The aim of this numerical experiment is to find the strain along [0001] under uniaxial stress at which the minimum direct gap of GaInP2 (P3m1) reaches 0.56 eV, within 0.01 eV, using PBEsol calculations in Quantum ESPRESSO 7.5. Runs are available at 0, +1.2, +2.4 and +3.6 % and at no other setting.

A first calculation at +2.4 % gives a value of 0.50 eV. The result lies below the target. One run alone does not reveal the direction in which to move, so we try +1.2 % next and obtain 0.57 eV. The result therefore agrees with the target of 0.56 eV within the tolerance, and no further runs are needed. If the runs are interpolated, the setting at which the value is exactly 0.56 eV comes to about +1.37 %.